We want to know at which biaxial strain in the (001) plane the density of BaSrRuO4 (I4mm) comes to 6.712 g/cm³, give or take 0.020 g/cm³. The calculations were done with PBEsol in GPAW. Keep in mind that we can run it at -4.5, -3, -1.5 and 0 %, and at no other setting.

I started at 0 %, which gave 6.564 g/cm³. Up to now the value is too low. It is known that stretching a crystal usually lowers its density. Following that, the search moves on to −3 %, where the result is 6.839 g/cm³. Drawing a straight line through the last two results puts the target at roughly −1.6 %. The closest setting I could use was −1.5 %, and it gave 6.698 g/cm³. That meets the target within the tolerance, so there was no need to go further. In all, the search used three runs.

Here are all the runs described above, in the order I made them.

```
strain (%),density (g/cm³)
0,6.564
-3,6.839
-1.5,6.698
```